This entry documents a search among 11 crystals that contain carbon for a volume per atom of 9.365 Å³ (tolerance 0.400 Å³), evaluating candidates individually with PBE in the unnamed code.

For every candidate, the mean atomic mass is available in advance, as shown here.

```
candidate            mean atomic mass (u)
Mo4C3 (R-3m)                           60
HfC (WC type)                          95
Mo3C (Cu3Au type)                      75
Nb2B3C (P4/mmm)                        38
SiC2 (P6_3/mmc)                        17
ZrTa2C2 (P4/mmm)                       95
MgGaTl2C6N6 (Fm-3m)                    41
NbC3 (P6_3/mmc)                        32
TaMo2C3 (P6_3/mmc)                     68
Si2C (P6_3/mmc)                        23
B3C2 (P-6m2)                           11
```

The choice of candidate is guided by earlier results for crystals that contain carbon: where the mean atomic mass is higher, the volume per atom is mostly larger as well.

The search starts with TaMo2C3, which gives 10.654 Å³. As the result exceeds the target, the next candidate should have a lower mean atomic mass. MgGaTl2C6N6, with 41 u, yields 20.835 Å³. MgGaTl2C6N6 moved the result away from the target, showing that the mean atomic mass is not all that matters. To bring the result down, a crystal with a lower mean atomic mass is chosen, namely B3C2 at 11 u, and it yields 9.567 Å³. As the result falls within the tolerance, this crystal is the one the search was for.